This entry looks for the biaxial strain in the (0001) plane at which KYS2 (R-3m) has a strain normal to the plane of 0.5 %, within 0.1 %. The runs use PBEsol in Quantum ESPRESSO. No setting other than -1.5, -0.75, +0.75 and +1.5 % is open for a run.

The first run, at +1.5 %, gives -1.0 %. The last result was too low. The choice of the next setting follows from the fact that a crystal that is stretched in a plane usually gets thinner across it. That setting is -0.75 %. It yields 0.5 %. The result meets the target within the tolerance. No further runs are needed.